Runs with PBE in CP2K are used to find the thickness of a film with (10-10) faces at which TiSiC2 (P6_3mc) has a band gap of 0.655 eV, to within 0.020 eV. The geometries were taken from an earlier relaxation with PBEsol. Calculations are available only at the following settings: 5.6, 8.4, 11.2 and 14 Å.

The first run, at 14 Å, gives 0.523 eV. With the first value too low at an end of the available range, all remaining settings lie on one side of it. Next comes 11.2 Å, at which the result is 0.542 eV. Continuing in the same direction, the next run is made at 5.6 Å, and gives 1.010 eV. The results at 5.6 Å and 11.2 Å lie on either side of the target. A run at 8.4 Å, between them, gives 0.645 eV. This is within the tolerance, and the search ends after four runs.

Below, the runs set out above are listed in full, in the order in which they were made.

| thickness (Å) | band gap (eV) |
|---|---|
| 14 | 0.523 |
| 11.2 | 0.542 |
| 5.6 | 1.010 |
| 8.4 | 0.645 |